## Which of the crystals that contain tungsten comes closest to the wanted mean nearest-neighbour distance

The question here is which of 8 crystals that contain tungsten has a mean nearest-neighbour distance of 2.62 Å, within 0.01 Å, where the mean nearest-neighbour distance is calculated with PBEsol in VASP one candidate at a time.

We already have the mean atomic mass for all candidates, and it is listed here.

```
candidate  structure  mean atomic mass (u)
TaWSiC           R3m                101.22
CrRuWN3         P3m1                 63.15
W2SiGeO8        Cmmm                 49.70
WSiC2         Pmn2_1                 58.99
Hf3VWC5          R3m                 83.03
Y2WO6           Ccce                 50.85
VWO4              Pc                 49.80
WMoSi           P3m1                102.62
```

To pick candidates, we rely on what earlier results for crystals that contain tungsten show: those with a higher mean atomic mass mostly also have a larger mean nearest-neighbour distance.

The search begins with VWO4, at 1.92 Å. Because the result is too low, we choose WMoSi next, whose mean atomic mass of 102.62 u is higher. Its value is 2.62 Å. Since the result agrees with the target value, 2.62 Å, within the tolerance, this is the crystal we wanted.